## Determination of the biaxial strain in the (100) plane at which Sc4InN5 (Immm) attains a specified volume per atom

Calculations with PBEsol in VASP 6.6.1 are used to establish the biaxial strain in the (100) plane that gives Sc4InN5 (Immm) a volume per atom of 11.346 Å³, to within 0.020 Å³. Runs are limited to the following settings: -0.75, 0, +0.75 and +1.5 %.

A first calculation is made at +1.5 %, with the result 11.741 Å³. So far the value is too high. It is known that stretching a crystal usually gives it more volume, and the search is therefore moved to 0 %, where 11.478 Å³ results.

On a straight line through the last two results the target lies near -0.75 %. This is approximated by -0.75 %, which gives 11.350 Å³. With this result inside the tolerance, the search is complete after three runs.